Calculations with PBE in GPAW 26.7.0 determine the share of P replaced by N at which the volume per atom of Al4AsP3 (Amm2) comes to 21.51 Å³, within 0.40 Å³. Runs can be performed at 0, 33.3, 66.7 and 100 % and at no other setting.

Starting at 33.3 % gives 18.50 Å³. Too low, with no direction known from one run. A second run at 100 % gives 13.35 Å³.

Turning to the other side, a run at 0 % gives 21.56 Å³. The result is within the tolerance, so the search stops here, after three runs.